Which biaxial strain in the (001) plane gives NbGa3 (I4/mmm) an in-plane stress of 2.7 GPa, within 0.5 GPa? Each run is a PBEsol calculation in the unnamed plane-wave code. Runs are limited to -1.5, -0.75, +0.75 and +1.5 %.

Run 1 at +1.5 % yields 4.7 GPa.

The last result is too high, and more stretching needs more tensile stress. The next run therefore uses +0.75 % and gives 2.5 GPa.

This is within the tolerance, so the search ends.

By interpolation, 2.7 GPa exactly would fall at about +0.818 %.